**Screening crystals that contain zinc for a target elastic constant C13**

This entry searches 13 crystals that contain zinc for one with an elastic constant C13 of 41.71 GPa, within 2.00 GPa. Each candidate is calculated in turn with PET-MAD-S 1.6 in UPET. The table below lists the volume per atom of each candidate, taken from earlier calculations.

| candidate | volume per atom (Å³) |
|---|---|
| ZnCN2 (R-3m) | 10.6 |
| Zn2Au3 (R-3m) | 16.5 |
| Zn2In3Ag3 (P-6m2) | 19.2 |
| Zn4CdSe2S3 (R3m) | 22.0 |
| ZnPb2Te3 (I4/mmm) | 31.9 |
| Th2Zn (I4/mcm) | 26.7 |
| Zn5Hg3SeS7 (P3m1) | 22.3 |
| ZnCu2GeSe4 (I-4) | 21.8 |
| ZnAl4Pd (R-3m) | 17.3 |
| LaZn3Si2 (P6/mmm) | 18.1 |
| ZnSiSbP (R3m) | 23.3 |
| Zn6TeSe3S2 (P3m1) | 22.6 |
| ZrZnN2 (P3m1) | 12.2 |

As a guide, earlier results show that crystals that contain zinc with a larger volume per atom mostly have a lower elastic constant C13. The first crystal calculated is ZnSiSbP. Its elastic constant C13 is 36.80 GPa. That is below the target. Next comes Zn4CdSe2S3, with a smaller volume per atom of 22.0 Å³, and it gives 40.66 GPa. This is the crystal that was being looked for, so the search ends here.